Selection of a crystal with a target minimum direct gap from crystals that contain platinum

The target is a minimum direct gap of 1.7 eV, within 0.1 eV, among 9 crystals that contain platinum. The minimum direct gap is obtained for one candidate at a time from HSE06@PBE calculations in GPAW 26.7.0. The calculations were performed on structures relaxed beforehand with r2SCAN. The following table gives the mean atomic mass of every candidate, which is known in advance.

```
candidate,mean atomic mass (u)
Cs2PdPt2Se4 (Fmmm),120
Li2PtCl6 (Fm-3m),47
K2PtBr6 (Fm-3m),84
Rb2PtC2 (P-3m1),78
K2PtC2 (P-3m1),59
SrPt2PbO6 (P-6m2),78
Cs2PtC2 (P-3m1),97
SrCaPt2O6 (P-6m2),61
CsRbPtI6 (F-43m),131
```

Among crystals that contain platinum, a higher mean atomic mass has mostly gone with a smaller minimum direct gap in earlier results, and the search makes use of this. A first calculation for SrCaPt2O6 yields 3.6 eV. With the value too high, CsRbPtI6 is chosen next for its higher mean atomic mass of 131 u. Its result is 1.2 eV. A straight line through the last two results puts the target at a mean atomic mass of about 116 u. Cs2PdPt2Se4 comes nearest among those left, at 120 u. It gives 1.7 eV. Having reached the target after three runs, the search ends with this crystal.